Exercise: adjusting the biaxial strain in the (100) plane to set the volume per atom of TiGeO4 (Cmmm)

At what biaxial strain in the (100) plane does the volume per atom of TiGeO4 (Cmmm) reach 10.20 Å³, to within 0.03 Å³? We answer this with calculations using rigid-ion Morse in LAMMPS 22 Jul 2025. The set of available settings is limited to -2, -1, 0, +1 and +2 %.

The first run, at 0 %, gives 9.92 Å³. At this stage the value is too low. We know that stretching a crystal usually gives it more volume, so we move to +2 % and obtain 10.21 Å³. That is within the tolerance, so the search finishes after two runs.